SrGa2 (P6/mmm): the strain along [1-100] under uniaxial stress that gives a chosen maximum zone-centre phonon frequency without LO shift

At which strain along [1-100] under uniaxial stress does the maximum zone-centre phonon frequency without LO shift of SrGa2 (P6/mmm) come to 245.8 cm⁻¹? The tolerance is 2.0 cm⁻¹. Runs are done with PET-MAD-S 1.6 in UPET. The choice is limited to -4.5, -3, -1.5 and 0 %. Runs at other settings are not possible.

First setting 0 %. The value comes out as 223.2 cm⁻¹.
An extreme setting was used for the first run. The value it gave was too low. The search can only move one way from there. -1.5 % came next. It gave 233.6 cm⁻¹.
The last two points on a straight line give about -3.3 % for the target. The run goes to -3 %, the nearest option, and gives 244.4 cm⁻¹.
This lies within the tolerance. The search ends.

The runs described so far are collected in the table below, first to last.

```
strain (%)  max. phonon at Γ, no LO shift (cm⁻¹)
0                                          223.2
-1.5                                       233.6
-3                                         244.4
```